### How to search crystals of space group Cm for a target band gap

Which of these 8 crystals of space group Cm has a band gap of 2.26 eV, to within 0.07 eV? To find out, we calculate the band gap for one candidate at a time, using LDA in Quantum ESPRESSO 7.5. The crystal structures used here were relaxed beforehand with a different method, PBE. We already know the mean atomic mass of every candidate. It is shown in the table below.

```
candidate     mean atomic mass (u)
GaIn5As6                      91.1
Li2TaNbO6                     38.4
MgIn2Cd2SiO8                  45.3
BaSrTi2O6                     41.7
HfGe2SnO8                     47.5
Zn3Be3Se2S4                   42.4
Rb6AlGaO6                     50.4
Rb6AlInO6                     53.6
```

Earlier calculations on crystals of space group Cm show a trend that guides our choice: crystals of this kind with a higher mean atomic mass mostly have a smaller band gap. To begin, we calculate MgIn2Cd2SiO8 and obtain a band gap of 0.93 eV. Too low, so next comes Li2TaNbO6 with a lower mean atomic mass of 38.4 u, giving 2.79 eV. A linear estimate from the last two results suggests a mean atomic mass of about 40.4 u. Among the crystals still left, BaSrTi2O6 is nearest, at 41.7 u. Its result is 2.28 eV. This falls within the tolerance, so the search is complete after three runs, and this crystal is our answer.